### Setting the mean nearest-neighbour distance of TaWMo2 (Cmm2) by varying the thickness of a film with (010) faces

Using SevenNet-0 in SevenNet 0.13.0, we search for the thickness of a film with (010) faces at which the mean nearest-neighbour distance of TaWMo2 (Cmm2) equals 2.5898 Å, give or take 0.0060 Å. Calculations are available only at 4.6, 6.8, 9.1 and 11.4 Å, so the answer has to be one of these settings.

Starting at 6.8 Å, we find 2.6927 Å. This is too high, and a single run does not tell us which way to move, so a second run is made at 4.6 Å. It gives 2.5921 Å. This lies within the tolerance, so 2.5898 Å counts as reached after two runs in total.